At which share of In replaced by Al does the density of Ga2In3Sb5 (C2) reach 5.39 g/cm³, within 0.05 g/cm³? Calculations with PBEsol in VASP answer this. Values are available at 0, 33.3, 66.7 and 100 %. Other settings have no entries.

Run 1 is at 100 %. The result is 4.74 g/cm³. At the end setting of the first run, the value was too low. So the search can only move one way. 66.7 % comes next, with a result of 5.08 g/cm³.

A straight line through the last two runs reaches the target at about 36 %. The nearest available setting is 33.3 %. It gives 5.39 g/cm³. This matches the target of 5.39 g/cm³ within the tolerance. The search stops after three runs.